**Which of the crystals of space group Cmmm has the required formation energy**

We seek, among 14 crystals of space group Cmmm, a crystal whose formation energy is -0.6839 eV/atom to within 0.1000 eV/atom. Each candidate is calculated in turn using r2SCAN in VASP.

The mean atomic mass is already known for each candidate:

| candidate | mean atomic mass (u) |
|---|---|
| Zr3HfC4 | 62.53 |
| Rb2PbPBr | 97.80 |
| RuSiO4 | 32.19 |
| LaNi2Pd3 | 95.93 |
| Ta2NiO6 | 57.40 |
| NaNb2O5 | 36.10 |
| In3Au2Pd | 140.80 |
| La4PdO8 | 60.77 |
| Cu5Pt | 85.47 |
| YSc2In2N5 | 47.85 |
| InAsO4 | 42.29 |
| TiTaO4 | 48.80 |
| Nb3VO8 | 38.14 |
| GaFe5 | 58.16 |

Earlier results for crystals of space group Cmmm show that those with a higher mean atomic mass mostly have a higher formation energy. This guides the choice of the next candidate.

For Ta2NiO6, the first candidate, the calculation gives -2.6698 eV/atom.

The result falls short of the target. We therefore choose Rb2PbPBr, whose mean atomic mass is higher (97.80 u), and obtain -0.7229 eV/atom.

The search therefore ends with this crystal.